Searching crystals of two elements for a wanted minimum direct gap

The aim is to find, among 13 crystals of two elements, a crystal whose minimum direct gap is 5.031 eV within 0.200 eV. We calculate one candidate after another, using HSE06 in VASP 6.6.1. The crystal structures had been relaxed with r2SCAN before these calculations.

The table below lists the known mean atomic mass of each candidate.

```
candidate             mean atomic mass (u)
FeB2 (Pnma)                           25.8
Ba2Si (antifluorite)                 100.9
RuP2 (Pnnm)                           54.3
In3Fe (P4_2/mnm)                     100.1
SnSe2 (Fd-3m)                         92.2
Hf3N4 (C2/m)                          84.5
TiO2 (P6_222)                         26.6
TiSe2 (P4_2/nmc)                      68.6
MgO (wurtzite)                        20.2
ZnAs (Pbca)                           70.2
Si2Sn (I4_1/amd)                      58.3
NaS (P-62m)                           27.5
Sb2O5 (P2_1/c)                        46.2
```

Among crystals of two elements, a higher mean atomic mass has mostly gone together with a smaller minimum direct gap in earlier results. This helps us decide which candidate to try. Our first choice is RuP2. Its minimum direct gap is 1.788 eV. The result is below the target, so we pick a crystal with a lower mean atomic mass. FeB2, at 25.8 u, gives 1.415 eV. With FeB2, the result went away from the target, contrary to the rule of thumb. Clearly the mean atomic mass is not the whole story, but we continue. To bring the result up, we choose MgO, whose mean atomic mass is lower at 20.2 u. The calculation gives 5.151 eV. So this is the crystal in question, and no further candidates need to be checked.